### Searching crystals of space group I4/mmm for a target mean nearest-neighbour distance

Among 11 crystals of space group I4/mmm, I wanted one with a mean nearest-neighbour distance of 2.554 Å, to within 0.020 Å. The mean nearest-neighbour distance was calculated with PET-OMat-S in UPET 0.3.1 for one candidate at a time.

Known mean atomic mass of the candidates:

```
candidate    mean atomic mass (u)
TaNb4N5                        62
BaLi2Ta2O7                     52
Ba2Cu3As2O2                    72
Ru2W                          129
LaMnPb2                       152
Mg2CdSn2S5                     56
ZrHf2TiN4                      69
Sm2TeO2                        92
NbW2                          154
Mg2Sn2PbS5                     65
SmMn2Si2                       63
```

Earlier results for crystals of space group I4/mmm show that those with a higher mean atomic mass mostly have a larger mean nearest-neighbour distance. I used this to guide the choice. The first candidate is ZrHf2TiN4, and its mean nearest-neighbour distance comes out as 2.226 Å. Since the result is below the target, I picked Ru2W, with a higher mean atomic mass of 129 u. Its result is 2.621 Å. Since the result is above the target, I picked Sm2TeO2, with a lower mean atomic mass of 92 u. Its result is 2.550 Å. That is close enough to 2.554 Å, so the search ends with this crystal.